### Which strain along [1-100] under uniaxial stress brings Cd3Cu2P10 (R3m) to the desired volume per atom

The question was at which strain along [1-100] under uniaxial stress the volume per atom of Cd3Cu2P10 (R3m) comes to 18.76 Å³, within 0.01 Å³. I answered it by calculations with PBEsol in VASP 6.6.1. Only the settings -1, -0.5, 0, +0.5 and +1 % can be run, and no values in between.

At +0.5 %, the first calculation gave 18.90 Å³. It is known that stretching a crystal usually gives it more volume. As the value was too high, the next run used 0 %, and the result was 18.86 Å³. On a straight line through the two latest runs, the target falls at about -1.25 %. The run at -1 %, the closest available, gave 18.77 Å³. With this result the target is met within the tolerance, after three runs.

Below is a table of all the runs mentioned, kept in their original order.

<table>
<tr><th>strain (%)</th><th>volume per atom (Å³)</th></tr>
<tr><td>0.5</td><td>18.90</td></tr>
<tr><td>0</td><td>18.86</td></tr>
<tr><td>-1</td><td>18.77</td></tr>
</table>